This search covers 9 crystals of space group R-3m and targets an effective electron mass of 0.321 mₑ within 0.030 mₑ. The effective electron mass is calculated for each candidate in turn, with r2SCAN in GPAW. For each candidate, the minimum direct gap is already known from earlier calculations:

```
candidate	minimum direct gap (eV)
CsPt2Te3	0.84
YCuO2	2.96
NaN3	4.93
LiBiSe2	1.37
MgCN2	5.22
RbN3	4.75
Cs4HgP2	1.32
TaAgN2	1.46
KN3	4.99
```

We are guided by a trend from earlier results for crystals of space group R-3m: a larger minimum direct gap mostly comes with a larger effective electron mass.

Our first calculation, for NaN3, yields 1.472 mₑ. To bring the value down, the search moves to a smaller minimum direct gap and takes CsPt2Te3 (0.84 eV), which gives 0.297 mₑ. That matches the target of 0.321 mₑ, so this is the crystal sought.